Selecting from crystals of space group R-3m by Fermi velocity

Which of 10 crystals of space group R-3m has a Fermi velocity of 4.883 ×10⁵ m/s? A deviation of up to 0.100 ×10⁵ m/s is accepted. The Fermi velocity is computed with revPBE in GPAW 26.7.0, for one crystal after another. Before these calculations, the structures had been relaxed with PBE.

The search uses the known mean atomic mass of each candidate, given below.

```
candidate  mean atomic mass (u)
NbMn                       73.9
TaWC2                      97.2
NbCr                       72.5
TaVC2                      64.0
TaNbC2                     74.5
MgSiSb2                    74.0
Hg2SeS                    128.1
CoNiO2                     37.4
TaMoC2                     75.2
NbCu                       78.2
```

Among crystals of space group R-3m, a higher mean atomic mass mostly goes with a higher Fermi velocity. The search uses this to choose the next candidate.

CoNiO2 is calculated first. It gives 1.286 ×10⁵ m/s.

The target is higher than this result. The next choice is NbCu, whose mean atomic mass is higher, at 78.2 u. It gives 5.211 ×10⁵ m/s.

From the two latest results, a linear estimate puts the target at a mean atomic mass of 74.8 u. The next candidate is TaNbC2, whose mean atomic mass is 74.5 u. The calculation gives 7.296 ×10⁵ m/s.

The result for TaNbC2 does not follow the rule of thumb. It lies further from the target. Other factors besides the mean atomic mass matter. Since the value is too high, the next crystal needs a lower mean atomic mass. TaVC2 has a mean atomic mass of 64.0 u. Its calculated value is 4.829 ×10⁵ m/s.

This is the crystal the search was looking for. It was found after four runs.